### Searching crystals that contain carbon for a target minimum direct gap

Goal of this workflow: among 11 crystals that contain carbon, find one whose minimum direct gap is within 0.2 eV of 6.6 eV. The candidates are calculated one at a time in VASP at the r2SCAN+rVV10 level. Before these calculations, the crystal structures had been relaxed with PBE. To guide the choice, here is the known mean atomic mass of each candidate.

| candidate | mean atomic mass (u) |
|---|---|
| CaCO3 (R-3c) | 20.02 |
| GeSnC14 (P-4m2) | 22.47 |
| TiSi3C4 (P3m1) | 22.52 |
| SnC (wurtzite) | 65.36 |
| SiC (wurtzite) | 20.05 |
| Si3Pb2C5 (C2) | 55.87 |
| Si2CO6 (C222) | 18.24 |
| TiC (zinc blende) | 29.94 |
| SiCO4 (P4/nbm) | 17.35 |
| CO2 (R32) | 14.67 |
| GeC (wurtzite) | 42.32 |

In earlier results for crystals that contain carbon, the minimum direct gap was mostly smaller where the mean atomic mass was higher. We use that to pick the next candidate. First up is SiCO4. The calculation gives a minimum direct gap of 1.9 eV. Since we fell short, the next choice is CO2, with a lower mean atomic mass of 14.67 u. Its result is 6.6 eV. That matches 6.6 eV within the tolerance, so this crystal is the one, found after two runs.